Which of 9 crystals of the WC type reaches a maximum zone-centre phonon frequency without LO shift of 211 cm⁻¹, within 9 cm⁻¹? Candidates are calculated one after another with PBEsol in SIESTA.

Known mean atomic mass for all candidates is listed below.

\begin{tabular}{lr}
\hline
candidate & mean atomic mass (u) \\
\hline
ZnPb & 136.3 \\
TaP & 106.0 \\
ZrHf & 134.9 \\
WGe & 128.2 \\
HfSe & 128.7 \\
HgPb & 203.9 \\
InAg & 111.3 \\
CdPb & 159.8 \\
AlCu & 45.3 \\
\hline
\end{tabular}

Earlier results for crystals of the WC type show that those with a higher mean atomic mass mostly have a lower maximum zone-centre phonon frequency without LO shift. This guides the choice of the next candidate.

The first candidate is ZrHf, with a maximum zone-centre phonon frequency without LO shift of 139 cm⁻¹.

The result is below target. Next is TaP, with a lower mean atomic mass of 106.0 u, giving 367 cm⁻¹.

Estimating linearly, the target corresponds to a mean atomic mass of about 125.8 u. WGe, at 128.2 u, is run next and gives 274 cm⁻¹.

The value is too high. HfSe, whose mean atomic mass is higher at 128.7 u, gives 215 cm⁻¹.

The target is met within the tolerance, and this crystal ends the search.